### Screening crystals of space group P3m1 that contain iodine by mean nearest-neighbour distance

We look for a crystal with a mean nearest-neighbour distance of 2.23 Å within 0.03 Å among 14 crystals of space group P3m1 that contain iodine. Each candidate gets its own LDA calculation in SIESTA 5.4.2.

The mean atomic mass is known beforehand for every candidate, as the table shows.

| candidate | mean atomic mass (u) |
|---|---|
| Ca2BiI | 104.0 |
| Mg2PI | 51.6 |
| MgZnAsI | 72.9 |
| Be2PI | 44.0 |
| MgZnSbI | 84.6 |
| Li3Ag3I5Br | 88.2 |
| TaAsI | 127.6 |
| Cu2AuI3 | 117.5 |
| SiSbI | 92.2 |
| HfPI | 112.1 |
| TaSbI | 143.2 |
| Be2SbI | 66.7 |
| TaBiI | 172.3 |
| NbPI | 83.6 |

To choose candidates, we use a trend from earlier results: among crystals of space group P3m1 that contain iodine, a higher mean atomic mass mostly comes with a larger mean nearest-neighbour distance. The first candidate is NbPI, and its mean nearest-neighbour distance comes out as 2.60 Å. Too high, so we turn to a lower mean atomic mass and pick Be2PI (44.0 u). The result is 2.17 Å. Fitting a straight line to the last two results places the target at a mean atomic mass of about 49.5 u. Mg2PI, at 51.6 u, is the closest of those left, and its result is 2.54 Å. We now compare the remaining candidates with the range that the search rule and the results define: a mean atomic mass between 44.0 u and 51.6 u. None of them lies inside it, and the search closes here. The nearest value so far is 2.17 Å, for Be2PI.